Calculations with revPBE, run in the unnamed plane-wave code, were set up to find the strain along [010] under uniaxial stress at which the volume per atom of SiO2 (C222_1) reached 16.274 Å³, give or take 0.020 Å³. Only a fixed set of settings was available for the simulations: 0, +1.5, +3 and +4.5 %.

Starting at 0 %, the calculation returned 16.158 Å³. With the current value too low, the search drew on a basic fact: stretching a crystal usually gives it more volume. Following it, the next run was made at +3 % and gave 16.428 Å³. The last two runs, joined by a straight line, pointed to roughly +1.3 %. At +1.5 %, the closest setting on offer, the result was 16.281 Å³. That was close enough to 16.274 Å³, and the search ended after three runs.